**A search of crystals that contain sulfur for a given bulk modulus**

Among 10 crystals that contain sulfur, one with a bulk modulus of 64.13 GPa, within 0.50 GPa, is sought. Calculations use PET-MAD-S 1.6 in UPET, one candidate per run. Earlier calculations give the mean nearest-neighbour distance for each candidate:

| candidate | structure | mean nearest-neighbour distance (Å) |
|---|---|---|
| NaCu2SbS4 | I-42m | 2.379 |
| Zn2Cd3Se2S3 | Cm | 2.444 |
| MgCd2TeS2 | Cc | 2.551 |
| Sr3CaS4 | Pm-3m | 2.986 |
| Mg2AlAgS4 | Aem2 | 2.334 |
| Ge2SnTe2S | Cm | 2.685 |
| SnS | rock salt | 2.914 |
| Zn2AlAgSe3S | Cm | 2.371 |
| MgZn2SeS2 | P3m1 | 2.367 |
| Mg3Zn2Cd3Se3S5 | Cm | 2.443 |

In earlier results for crystals that contain sulfur, the mean nearest-neighbour distance and the bulk modulus mostly move in opposite directions. A candidate with a larger mean nearest-neighbour distance is therefore expected to have a lower bulk modulus.

Candidate one, MgCd2TeS2, yields 50.22 GPa. The result is below target. Next is MgZn2SeS2, with a smaller mean nearest-neighbour distance of 2.367 Å, giving 64.10 GPa. The result lies within the tolerance, so the search stops at this crystal.